We want the biaxial strain in the (001) plane at which Ni6Ir2Si7Ge (Pm) has a volume per atom of 12.92 Å³, within 0.01 Å³. The calculations for this are done with SevenNet-l3i5 in SevenNet 0.13.0. For this question, the runs are limited to -1, -0.5, 0, +0.5 and +1 %. Other settings cannot be computed here.

Our first run is at 0 %. It gives 12.99 Å³. The current result is too high. We can use what we know, namely that stretching a crystal usually gives it more volume, to pick -0.5 % as the next setting. It gives 12.96 Å³. Following a straight line through the last two runs, the target should be at about -1.17 %. So we try -1 %, the nearest available setting, and get 12.92 Å³. We have hit the target of 12.92 Å³ closely enough, so no more runs are needed. In total the search took three runs.